At what pressure does the volume per atom of In2Cu (Amm2) come to 21.080 Å³ (within 0.040 Å³)? To find out, we ran PBEsol calculations in VASP. Runs can only be done at the following settings: 0, 0.5, 1, 1.5 and 2 GPa.

We start at 0 GPa and get 21.457 Å³. Running 1 GPa next gives 21.087 Å³. The choice of side comes from the fact that pressure lowers the volume per atom, and the value before it was too high. That lands within the tolerance, so we are done after two runs.